### Finding the biaxial strain in the (0001) plane that gives AlBN2 (P3m1) a chosen density

We want to know at which biaxial strain in the (0001) plane the density of AlBN2 (P3m1) reaches 3.23 g/cm³, within 0.01 g/cm³. We answer this with PET-OMat-S calculations in UPET. Runs are available at -0.75, 0, +0.75 and +1.5 % and at no other settings.

The search opens with a run at 0 %, which gives 3.27 g/cm³. The value obtained so far is too high. Since stretching a crystal usually lowers its density, the next run uses +1.5 %, which gives 3.19 g/cm³. Fitting a straight line through the last two runs, we expect the target near +0.75 %. The closest setting available is +0.75 %, and there the result is 3.23 g/cm³. This is within the tolerance, so the search is complete.